Objective: find the biaxial strain in the (0001) plane at which the density of VN (NiAs type) reaches 6.441 g/cm³ within 0.020 g/cm³. Each run is a PBEsol calculation in VASP 6.6.1. Runs are available only at the following settings: -3, -2, -1 and 0 %.

Run 1, at -3 %: 6.710 g/cm³. As stretching a crystal usually lowers its density, a value that is too high indicates on which side to continue. The next run uses -2 % and yields 6.602 g/cm³. The change was in the right direction but too small. Continuing to -1 % gives 6.498 g/cm³. A straight line through the last two runs reaches the target at about -0.5 %. The nearest available setting is 0 %, which gives 6.397 g/cm³. Since the target of 6.441 g/cm³ lies between the results for the adjacent settings -1 % and 0 %, and neither is within the tolerance, the search stops here. Best result: 0 %, with 6.397 g/cm³. The straight line joining both results crosses the target at roughly -0.4 %.